Finding a crystal with a given electron affinity among films that contain hydrogen

Among 13 films that contain hydrogen, we looked for one with an electron affinity of 0.98 eV, allowing 0.10 eV, and evaluated the candidates one by one with r2SCAN in VASP.

Earlier calculations provide the band gap for the candidates, as summarised in the table.

| candidate | crystal structure | film | band gap (eV) |
|---|---|---|---|
| SrAlSnH(11-20) | P3m1 | 6.7 Å | 0.250 |
| Ca3H2I4(100) | I4/mmm | 4.5 Å | 3.168 |
| Li2HCl(11-20) | R-3m | 11.6 Å | 4.253 |
| H4BrN(110) | P-43m | 11.2 Å | 4.398 |
| BaH2(100) | Pnma | 6.6 Å | 3.074 |
| NaHO(010) | P2_1/m | 15.2 Å | 3.057 |
| NaHS(001) | P2_1/m | 11.6 Å | 3.975 |
| CaGaGeH(11-20) | P3m1 | 8.3 Å | 0.798 |
| InHO2(100) | Pmn2_1 | 8.3 Å | 2.011 |
| KHF2(100) | I4/mcm | 8.2 Å | 7.751 |
| K2HBrO(100) | P2_1/m | 12.6 Å | 4.009 |
| Si2Ge2H(0001) | – | 13 Å, H-capped, H at the surface | 0.932 |
| CdHClO(11-20) | P6_3mc | 7.3 Å | 3.577 |

In earlier results for films that contain hydrogen, the electron affinity was mostly smaller where the band gap was larger. The search uses this as a guide. The first candidate is CdHClO(11-20), whose electron affinity comes out as 3.85 eV. The value is above the target, and the next candidate therefore has a larger band gap. For KHF2(100), with 7.751 eV, the result is 0.85 eV. This is too low, so we turned to a crystal with a smaller band gap: H4BrN(110), whose band gap is 4.398 eV, gives 1.46 eV. Taken together, the results so far and the rule guiding the search place the wanted crystal at a band gap between 4.398 eV and 7.751 eV, but none of the remaining untried candidates falls in that range. The closest result was that of KHF2(100), at 0.85 eV, so the search ends here after three runs without a match.